**Setting the maximum zone-centre phonon frequency without LO shift of LuScAs2O8 (I-4m2) by variation of shear strain between [001] and [100]**

The shear strain between [001] and [100] giving a maximum zone-centre phonon frequency without LO shift of 884.3 cm⁻¹ ± 0.4 cm⁻¹ for LuScAs2O8 (I-4m2) is sought. Runs are made with PBEsol in the unnamed plane-wave code. The available settings are limited to 0, +1.5, +3 and +4.5 %.

The first run is made at 0 %. Result: 883.4 cm⁻¹. The first run was made at an end of the available range and gave a value that was too low, so only settings on one side remain. +1.5 % was run next and gave 884.4 cm⁻¹. The value is within the tolerance, and the search was stopped here, after two runs. Interpolation between the runs puts the exact value of 884.3 cm⁻¹ at about +1.35 %.